## Transverse speed of sound among crystals of space group Cm that contain arsenic

This search looks for a crystal among 14 crystals of space group Cm that contain arsenic whose transverse speed of sound comes to 1.99 km/s, to within 0.07 km/s. Each is calculated in turn with PET-OMat-S in UPET.

Volume per atom of the candidates, from earlier calculations:

```
candidate    volume per atom (Å³)
AlIn2BiAs2                  30.45
Al5InAs5P                   23.95
AlGaSbAs                    26.75
Bi3As                       32.89
Al3Ga3AsN5                  12.76
AlGa5Sb4As2                 27.86
Al3Ga2As3P2                 22.46
Al2In3As4P                  26.32
Al6Sb3AsP2                  25.76
Nb2W2As3P5                  16.51
GaIn4Sb2As3                 30.96
K3Na3Cu6As4                 22.83
Al5GaAs4P2                  22.63
Ta3NbAsP3                   16.38
```

For crystals of space group Cm that contain arsenic, a larger volume per atom has mostly gone with a lower transverse speed of sound in earlier results. That trend steers the selection. First candidate: Al3Ga3AsN5. Transverse speed of sound: 4.24 km/s. This is too high, so a crystal with a larger volume per atom comes next: AlIn2BiAs2, whose volume per atom is 30.45 Å³. It gives 1.96 km/s. Target met. This crystal ends the search after two runs.